Target: a band gap of 2.6 eV, within 0.1 eV, for one of 10 crystals that contain calcium. Calculations are done one at a time with r2SCAN in GPAW 26.7.0. Listed here: mean nearest-neighbour distance for every candidate, taken from earlier calculations.

```
candidate	structure	mean nearest-neighbour distance (Å)
Ca3PbO	Pm-3m	2.62
Ca2LiIn	Heusler	3.34
CaCO3	R-3c	1.50
CaZnO2	R3m	2.03
CaSnBi2	P4/mmm	3.42
CaTiO3	P4mm	1.99
CaRh2	cubic Laves	2.82
Ca2CdH6	I4/mmm	2.08
CaCu2GeSe4	I-42m	2.46
CaPd2Ge2	I4/mmm	2.66
```

For crystals that contain calcium, earlier results link a larger mean nearest-neighbour distance with a smaller band gap in most cases. Candidates are picked with this in mind.

For Ca2LiIn, taken first, the band gap is 0.0 eV. The result is below target. Next comes CaCu2GeSe4, whose mean nearest-neighbour distance is smaller at 2.46 Å, and it gives 1.0 eV. The result lies below the target. The next candidate therefore has a smaller mean nearest-neighbour distance: CaTiO3, at 1.99 Å, which gives 2.6 eV. Close enough to 2.6 eV, so this crystal is the answer. Stopped after three runs.